This section searches 12 crystals that contain oxygen for a density of 1.9 g/cm³ within 0.2 g/cm³, calculating one candidate at a time with CHGNet 0.3.0 in the chgnet package.

Known values of the mean atomic mass for the candidates are as follows.

```
candidate           mean atomic mass (u)
KCaCO3F (P-6m2)                       23
TiNbO4 (Cmmm)                         34
CaTa2O6 (P4_2/mnm)                    55
WSiO4 (Pmmm)                          46
Ti2SnPbO6 (R32)                       52
BaGeP2O8 (C2/m)                       33
NaHO (Cmcm)                           13
KZr2BiO6 (P4/mmm)                     53
HfWO5 (Pm)                            63
K3ScV2O8 (P-3m1)                      28
CaFeBrO2 (C2/m)                       42
Ni2CuO3 (P-3m1)                       38
```

Earlier results for crystals that contain oxygen show that those with a higher mean atomic mass mostly have a higher density. This guides the choice of the next candidate.

The first calculation, for TiNbO4, yields a density of 4.9 g/cm³. Being above the target, the result points to a crystal with a lower mean atomic mass. For NaHO, with 13 u, the calculation gives 2.0 g/cm³. The crystal thus meets the target of 1.9 g/cm³, and no further candidate is examined.